For BaSnO3 (cubic perovskite), we searched for the strain along [001] under uniaxial stress at which the minimum direct gap equals 1.37 eV to within 0.01 eV, using WC as implemented in Elk. The crystal structures used here had been relaxed beforehand with HSE06. Runs could be performed only at -1, 0, +1 and +2 %.

The search begins at 0 %, with a result of 1.32 eV.

This lies below the target. To learn in which direction the value changes, a second run was made at +2 %, giving 1.18 eV.

Fitting a straight line to the last two points gives an estimate of about -0.7 %. The next run is at the nearest available setting, -1 %, and gives 1.37 eV.

This is within the tolerance, so the search is complete.